We want the biaxial strain in the (0001) plane at which WTeSe (P3m1) has a mean nearest-neighbour distance of 2.6217 Å. A tolerance of 0.0010 Å is allowed. The runs use rev-vdW-DF2 in Quantum ESPRESSO. Runs are possible only at -3.6, -2.4, -1.2 and 0 %.

First run: 0 %. Result: 2.6249 Å.

The current result is too high. We know that stretching a crystal usually moves its atoms apart. So we move to -1.2 %. The result there is 2.6176 Å. We stop here with no setting found. The results for -1.2 % and 0 % lie on either side of 2.6217 Å, and no setting lies between them. Both miss the tolerance. The closest result is 2.6249 Å, from 0 %. The target would be reached at about -0.5 % on a straight line.